For NbWO4 (Cmmm), the aim is a lattice parameter c of 2.789 Å, within 0.001 Å. The pressure is varied, and each setting is calculated with PBE in VASP. Calculations are available only at 0, 2, 4 and 6 GPa.

The search begins at 0 GPa, which yields 2.799 Å. Because pressure usually shortens the lattice parameters, the search can respond to a value that is too high in a definite way. It continues with 2 GPa. That run gives 2.789 Å. This meets the target of 2.789 Å within the tolerance. Two runs were needed in total.